## Tuning the density of ZrMoN2 (P-6m2) by strain along [0001] under uniaxial stress

For ZrMoN2 (P-6m2) I looked for the strain along [0001] under uniaxial stress that gives a density of 8.008 g/cm³, accepting a deviation of up to 0.007 g/cm³. The calculations were done with revPBE in GPAW 26.7.0. Only the following settings can be run: -1.2, 0, +1.2 and +2.4 %.

Starting point: -1.2 %, with a result of 8.091 g/cm³. It is known that stretching a crystal usually lowers its density. The value I have is too high, so I stepped to +1.2 % on the appropriate side and obtained 8.024 g/cm³. The direction was right, but the step was too short. The next run is at +2.4 %, with 7.990 g/cm³. Conclusion: no available setting gives 8.008 g/cm³ within tolerance. The results for +1.2 % and +2.4 %, which sit next to each other, fall on either side of it. +1.2 % comes closest with 8.024 g/cm³. Interpolating linearly between the two, I expect the target at about +1.8 %.